## Finding the biaxial strain in the (0001) plane that gives Ge3N4 (P6_3/m) the minimum optical phonon frequency we want

The question here is at which biaxial strain in the (0001) plane the minimum optical phonon frequency of Ge3N4 (P6_3/m) reaches 80.74 cm⁻¹, within 1.00 cm⁻¹. We'll answer it with PBEsol calculations in the unnamed plane-wave code. We can only run it at -3.6, -2.4, -1.2 and 0 %, so those are the settings to pick from.

At 0 %, the result is 104.95 cm⁻¹. Too high on the first try, and that was at the end of the range, so there is nothing further in that direction. We go to −2.4 %, which comes out at 98.32 cm⁻¹. Right direction, not enough. Next we try −3.6 %, further along, and get 80.52 cm⁻¹. That's within the tolerance of the target, so we can stop here.